Let's find which share of Zr replaced by Ta brings the bulk modulus of ZrB2 (P6/mmm) to 252.06 GPa, within 3.00 GPa. The calculations use PBEsol in VASP. We can only run the calculation at a fixed set of settings, namely 0, 33.3, 66.7 and 100 %.

At 33.3 %, the first calculation comes out at 272.85 GPa.

That's too high, but one run doesn't tell us which way to go, so we try 66.7 % next. It gives 296.58 GPa.

Using a straight line through the two latest runs, we'd expect the target at about 4 %. We run the nearest setting, 0 %, and get 250.62 GPa.

So the result falls within the tolerance, and the search is finished after three runs.